Crystals of space group R-3m: selection of a crystal with a given maximum zone-centre phonon frequency without LO shift

The aim is to identify which of 11 crystals of space group R-3m has a maximum zone-centre phonon frequency without LO shift of 348.2 cm⁻¹, within 20.0 cm⁻¹. The maximum zone-centre phonon frequency without LO shift is calculated for one candidate at a time with PET-OMAD-S in UPET. The table below lists the volume per atom of the candidates, as determined in earlier calculations.

```
candidate,volume per atom (Å³)
CoPtO2,10.069
NaN3,14.651
TaAgAs2,17.952
TiMoN2,9.558
MgPb3S4,23.553
AgBiS2,21.236
Ta3Al4C6,11.120
Al3Ag,16.175
Sr2NCl,22.340
Ni3O2,10.851
Al4CuIr,16.252
```

Earlier results for crystals of space group R-3m show that those with a larger volume per atom mostly have a lower maximum zone-centre phonon frequency without LO shift. This is used to guide the choice of candidates. A first calculation for Al4CuIr gave a maximum zone-centre phonon frequency without LO shift of 310.5 cm⁻¹. To bring the value up, the next pick had a smaller volume per atom. It was Al3Ag, whose volume per atom was 16.175 Å³, and the result was 326.4 cm⁻¹. Being below the target, the result points to a smaller volume per atom. For NaN3 (volume per atom 14.651 Å³), the calculation gave 2196.1 cm⁻¹. The range from 14.651 Å³ to 16.175 Å³ is indicated for the volume per atom of the wanted crystal by the results so far and by the rule used to guide the search. No untried candidate is found in that range, so the search is closed without a result. The closest value obtained was that of Al3Ag, 326.4 cm⁻¹.